Finding the biaxial strain in its plane that gives BiAsTeSe2 (single layer) a chosen minimum direct gap

We want to find the biaxial strain in its plane at which BiAsTeSe2 (single layer) has a minimum direct gap of 1.081 eV, give or take 0.005 eV. To do so, we run calculations with PBE in VASP 6.6.1. The calculations can only be carried out at a fixed set of settings, namely -2, -1, 0, +1 and +2 %.

At 0 %, the starting point, the result is 1.105 eV.

Since the result lies above the target and one run says nothing about the trend, a second run follows at +1 %. The result is 1.078 eV. This is close enough to the target of 1.081 eV, so the search stops after two runs.